This page records a search for the share of Te replaced by Se at which the mean nearest-neighbour distance of MoTe2 (single layer) comes to 2.559 Å, with a tolerance of 0.009 Å. All runs use PET-OMat-S in UPET 0.3.1. Only the settings 0, 16.7, 66.7, 83.3 and 100 % are available for runs.

At 0 %, the first value obtained is 2.734 Å. The first setting tried sits at the edge of the range, and the result was too high. Only settings on one side are left to try. 66.7 % comes next and yields 2.586 Å.

From a straight line through the last two runs, the target should lie near 79 %. A run at 83.3 %, the nearest setting on offer, gives 2.564 Å. That is within the tolerance, and the search is complete.

Here is the full list of runs from this section, in the order they were run.

| share replaced (%) | mean nearest-neighbour distance (Å) |
|---|---|
| 0 | 2.734 |
| 66.7 | 2.586 |
| 83.3 | 2.564 |